For MgZnS2 (Cm), the minimum direct gap depends on the biaxial strain in the (001) plane. The aim is a minimum direct gap of 2.59 eV, within 0.01 eV. We calculate it with PBEsol in Quantum ESPRESSO. Runs are possible at -1.2, 0, +1.2 and +2.4 %, and at no other setting.

A first calculation at 0 % yields 2.73 eV. This is too high. One run does not show which way to go. A second run is therefore made at +1.2 %. It gives 2.59 eV. The target of 2.59 eV is thus met. The search required two runs.